You want to know what pressure brings the lattice thermal conductivity at 300 K of Be4Te3Se (P-4m2) to 54 W/(m K), give or take 1 W/(m K). I find out with r2SCAN in VASP. Keep in mind that the setup allows 0, 2, 4 and 6 GPa and nothing else.

My first run is at 2 GPa. It gives 48 W/(m K). That falls short of the target, but one run alone does not show which way to go. At 4 GPa I get 54 W/(m K). That is within the tolerance, and the search stops here.